The question is which pressure brings the density of ZnCd2Te3 (I-4m2) to 6.06 g/cm³, within 0.02 g/cm³. It is answered with PBEsol in VASP 6.6.1. The data set covers 0, 1, 2, 3 and 4 GPa and no other settings.

We start at 4 GPa. This gives 6.27 g/cm³. Because pressure raises the density, a value that is too high calls for a move to 2 GPa. The run with 2 GPa gives 6.05 g/cm³. This is close enough to 6.06 g/cm³. The search is complete. An interpolation between the runs gives exactly 6.06 g/cm³ at about 2.09 GPa.